Determination of the biaxial strain in the (110) plane that sets the strain normal to the plane of AlPt3 (Cu3Au type)

The task is to find the biaxial strain in the (110) plane at which the strain normal to the plane of AlPt3 (Cu3Au type) reaches -1.19 %, within 0.10 %. This is determined by calculations with PBEsol in VASP. Settings other than -1.6, -0.8, +0.8 and +1.6 % cannot be run.

The search starts at -1.6 %, with a result of 1.54 %. The last value is too high. Because a crystal that is stretched in a plane usually gets thinner across it, the search moves to -0.8 %. The result there is 0.72 %. A linear estimate from the last two points puts the target near +1.06 %. The run at +0.8 %, the closest available setting, gives -0.63 %. A straight line through the last two runs reaches the target at about +1.46 %. The nearest available setting is +1.6 %, which gives -1.22 %. This is within the tolerance, and the search ends.